**How I found the pressure for a chosen volume per atom in WO3 (P4/ncc)**

I searched for the pressure at which the volume per atom of WO3 (P4/ncc) comes to 12.555 Å³, with a tolerance of 0.050 Å³, running PBEsol in VASP. For this I'm restricted to runs at 0, 2, 4 and 8 GPa.

I started at 0 GPa and got 13.608 Å³. The current value is too high. I went to 4 GPa because pressure lowers the volume per atom, and that run returned 12.939 Å³. Linearly, the last two runs point to about 6.3 GPa. I used 8 GPa, the nearest available setting, which comes out at 12.532 Å³. Since this is within the tolerance, I ended the search here.